Sought: the share of In replaced by Al at which In4As3P (Pmm2) has a shear modulus of 41.4 GPa, within 0.6 GPa. Calculations with PBE in VASP 6.6.1. Only the settings 25, 50, 75 and 100 % are available for runs.

Starting at 75 %, the result is 37.4 GPa. The result is too low, but a single run does not give the direction. At 50 %: 33.3 GPa. By a straight line through the last two runs, the target lies at about 99 %. Run at 100 %, the nearest available: 41.6 GPa. The search is complete after three runs, as this result lies within tolerance.